**Worked example: tuning the density of AlInP2 (P-4m2) through the biaxial strain in the (100) plane**

Using tblite and GFN1-xTB, we search for the biaxial strain in the (100) plane at which AlInP2 (P-4m2) reaches a density of 3.49 g/cm³ within 0.01 g/cm³. Calculations are available only at the following settings: 0, +0.8, +1.6 and +2.4 %.

We begin at 0 % and obtain 3.56 g/cm³.

The value so far is too high. Because stretching a crystal usually lowers its density, the next setting should lie on the side this indicates, so we try +0.8 %. It gives 3.53 g/cm³.

Next, a straight line through the two latest points suggests about +1.87 %. The nearest available choice, +1.6 %, yields 3.49 g/cm³.

This is within the tolerance, so the search ends.